Using PBEsol in the unnamed code, we search for the pressure at which BaSrZrHfO6 (Pmmm) has a lattice parameter a of 4.0685 Å, to within 0.0040 Å. Calculations are available only at 0, 2.5, 5, 7.5 and 10 GPa.

Starting at 0 GPa, we obtain 4.1419 Å.

The value so far is too high. Since pressure usually shortens the lattice parameters, the next run used 2.5 GPa, which gave 4.1219 Å.

A straight line through the two most recent points meets the target near 9.2 GPa. The run at 10 GPa, the nearest possible setting, yields 4.0687 Å.

The result meets the target of 4.0685 Å within the tolerance, ending the search after three runs.

All runs are collected in the table below, in the order of execution.

```
pressure (GPa),a (Å)
0,4.1419
2.5,4.1219
10,4.0687
```